Aim: find the biaxial strain in the (0001) plane at which MoS2 (P6_3/mmc) has an effective hole mass of 0.678 mₑ (tolerance 0.008 mₑ). Method: PBE+D3(BJ), run in the unnamed plane-wave code. Only -1.6, -0.8, 0, +0.8 and +1.6 % can be run, and nothing else is available.

Run 1, at 0 %, gives 0.710 mₑ.

The value is too high, but a single run gives no direction. Tried +1.6 % next and got 0.643 mₑ.

A straight line through the last two runs reaches the target at about +0.76 %. Nearest available setting is +0.8 %, which gives 0.675 mₑ.

That meets the target of 0.678 mₑ within tolerance. No further runs needed.